The task is to find which of 14 crystals that contain niobium has a formation energy of −1.03 eV/atom, within 0.10 eV/atom. For this, the formation energy of one candidate after another is calculated with PBE, using VASP 6.6.1.

For all candidates, the mean atomic mass is known in advance. It is given in the table below.

| candidate | structure | mean atomic mass (u) |
|---|---|---|
| HfNbN2 | I4_1/amd | 74.9 |
| TaNbV2O8 | C222 | 42.0 |
| TiTaNb2C3 | R3m | 64.4 |
| ScNbGe2O6 | Amm2 | 37.9 |
| NbCr | R-3m | 72.5 |
| NbNiMo2 | Heusler | 85.9 |
| TaNbO5 | P2/m | 50.6 |
| LuScTaNbO8 | P2 | 51.8 |
| Nb8CN7 | P-3m1 | 53.3 |
| Na2NbAgO4 | P-6m2 | 38.8 |
| TaNbC | P3m1 | 95.3 |
| SrLiLaNb3O9 | P3m1 | 43.7 |
| NbInGe2O6 | Amm2 | 44.9 |
| Li3NbTe2S2 | Cmm2 | 54.1 |

Among crystals that contain niobium, a higher mean atomic mass has mostly been found together with a higher formation energy in earlier results. The search is guided by this rule.

The first candidate is TaNbO5, for which a formation energy of −2.77 eV/atom is obtained. This result is too low, so a crystal with a higher mean atomic mass is chosen next: NbCr, whose mean atomic mass is 72.5 u. It gives 0.42 eV/atom. By a linear estimate through the last two points, a mean atomic mass of about 62.5 u would be needed. Of the candidates not yet calculated, TiTaNb2C3 comes nearest, at 64.4 u, and its result is −0.66 eV/atom. The value is too high. The next candidate is therefore Li3NbTe2S2, whose mean atomic mass of 54.1 u is lower, and −0.86 eV/atom is found for it. This result is too high, so a crystal with a lower mean atomic mass is chosen next: LuScTaNbO8, whose mean atomic mass is 51.8 u. It gives −3.20 eV/atom. A higher mean atomic mass should bring the value up, so Nb8CN7 is chosen, with 53.3 u. Its result is −1.09 eV/atom. This crystal is therefore the one that was looked for, and the search is complete.